# Dependence of the Drude plasma energy of Ti (hcp) on the biaxial strain in the (0001) plane

The aim is to find the biaxial strain in the (0001) plane at which the Drude plasma energy of Ti (hcp) reaches 3.96 eV, within 0.01 eV. Calculations with r2SCAN in the unnamed plane-wave code are used to answer this. Calculations are available only at the settings -1.5, 0, +1.5 and +3 %.

The initial run is made at +3 % and gives 4.00 eV. First run: extreme setting, value too high. Only the settings on one side remain, so 0 % comes next. Result: 3.92 eV. A linear estimate from the last two results places the target near +1.5 %. The closest setting that can be used is +1.5 %, and it yields 3.96 eV. This is close enough to the target of 3.96 eV, and the search stops.